### The maximum atomic spin moment of HfTaFe4 (P6_3mc) as a function of biaxial strain in the (0001) plane: locating a target value

At what biaxial strain in the (0001) plane does the maximum atomic spin moment of HfTaFe4 (P6_3mc) reach 1.960 μB, to within 0.020 μB? We answer this with PBE calculations in Quantum ESPRESSO 7.5. Calculations are available only at -1.5, -0.75, 0, +0.75 and +1.5 %, so the answer has to be one of these settings.

At 0 %, the starting point, the result is 1.763 μB. Too low so far. Since one run alone does not show which way to go, a second one follows at -0.75 %, yielding 1.679 μB. Drawing a straight line through the last two results, we expect the target near +1.76 %. We therefore run at +1.5 %, the closest available setting, and obtain 1.967 μB. This lies within the tolerance, so 1.960 μB counts as reached after three runs in total.